Finding a crystal with a given minimum direct gap among crystals with the wurtzite structure

Among 10 crystals with the wurtzite structure, one with a minimum direct gap of 4.56 eV to within 0.30 eV was sought. Candidates were calculated one at a time with r2SCAN in GPAW. The geometries used here come from an earlier relaxation with PBEsol. Already available for all candidates is the mean atomic mass, as listed here.

```
candidate  mean atomic mass (u)
CuH                        32.3
BSb                        66.3
InP                        72.9
SiC                        20.0
BeO                        12.5
MgTe                       76.0
InSb                      118.3
GaN                        41.9
GaP                        50.3
LiF                        13.0
```

In earlier results for crystals with the wurtzite structure, a higher mean atomic mass usually came with a smaller minimum direct gap. Candidates were selected with this in mind. First in line is MgTe, yielding 3.22 eV. Below target. Next is BSb, chosen for its lower mean atomic mass (66.3 u), with the result 1.56 eV. Against the expectation from the mean atomic mass, BSb moves the result away from the target, showing that other factors matter as well. Since the value is below the target, the next choice is CuH, whose mean atomic mass is lower at 32.3 u. The result is 1.69 eV. Since the value falls short, a candidate with a lower mean atomic mass comes next. That is BeO (12.5 u), which gives 8.50 eV. A linear estimate from the last two results places the target near a mean atomic mass of 24.0 u, so SiC, at 20.0 u the closest among those left, is calculated next. It yields 4.49 eV. The search thus ends with this crystal, which meets the target within the tolerance.